At what pressure does TiH2 (I4/mmm) have a mean nearest-neighbour distance of 1.8825 Å, within 0.0020 Å? This is determined by calculation, using PET-OMAD-S in UPET. Calculations can only be run at the following settings: 0, 3, 6, 9 and 12 GPa.

At 0 GPa the result is 1.8947 Å. It is known that pressure usually brings the atoms closer together. As the present value is too high, the next run uses 3 GPa, which returns 1.8826 Å. This meets the target of 1.8825 Å within tolerance. The search is complete after two runs.